For ZnHgSnS4 (I-4), the share of S replaced by Se is sought at which the lattice parameter c equals 10.7767 Å within a tolerance of 0.0300 Å. The lattice parameter c is calculated with PBEsol using VASP 6.6.1. Calculations are available only at 0, 25, 50, 75 and 100 %.

Initially, a run is made at 100 %. It returns 11.1693 Å. A value that is too high at the very edge of the range leaves only one direction open. Accordingly, 75 % is tried next, with a result of 11.0332 Å.

A linear estimate from the last two runs places the target at about 28 %. The run is made at 25 %, the nearest available setting, and gives 10.7730 Å. This satisfies the tolerance. The search therefore ends, having required three runs in total.